## Screening crystals of space group P3m1 that contain arsenic for a target density of states near the Fermi level

Target: a density of states near the Fermi level of 0.34 states/eV per atom, within 0.02 states/eV per atom, among 10 crystals of space group P3m1 that contain arsenic. Each candidate is calculated separately with SCAN in VASP. Before these calculations, the structures had been relaxed with PBE.

Here is the known mean atomic mass for every candidate:

```
candidate   mean atomic mass (u)
MnRhBiAs                     110
GaInAsN                       68
InBSbAs                       81
Ga2AsN                        57
CoRhBiAs                     111
Al2Ga2AsN3                    39
TaNbAsP                       95
FeRhBiAs                     111
In2BAs3                       78
NiRhBiAs                     111
```

For crystals of space group P3m1 that contain arsenic, previous results show the density of states near the Fermi level is mostly higher where the mean atomic mass is higher. We use this to pick the next candidate.

I started with InBSbAs, which gives a density of states near the Fermi level of 0.03 states/eV per atom.

Too low. Going to a higher mean atomic mass, I picked CoRhBiAs (111 u), which gives 0.67 states/eV per atom.

A linear estimate from the two most recent results suggests a mean atomic mass of approximately 96 u. The nearest remaining candidate is TaNbAsP, with 95 u, which yields 0.18 states/eV per atom.

The result is below the target, so the next candidate should have a higher mean atomic mass. MnRhBiAs has 110 u and comes out at 0.34 states/eV per atom.

This crystal fits the target of 0.34 states/eV per atom. The search ends here.